Finding the strain along [11-20] under uniaxial stress at which Al2Ga2AsN3 (P3m1) reaches a target volume per atom

We look for the strain along [11-20] under uniaxial stress that brings the volume per atom of Al2Ga2AsN3 (P3m1) to 13.133 Å³ (tolerance 0.010 Å³), calculating with PBE+D4 in CP2K. The available settings are -2, -1, 0, +1 and +2 %, and no others.

Run one is at -2 % and yields 13.092 Å³. The value so far is too low. Since stretching a crystal usually gives it more volume, the next setting to try is -1 %. It gives 13.161 Å³. Between -2 % and -1 % there are no other settings, and the target of 13.133 Å³ lies between their results. Neither result is within the tolerance, so no setting fits. The best we have is -1 %, giving 13.161 Å³. A linear estimate places the target near -1.4 %.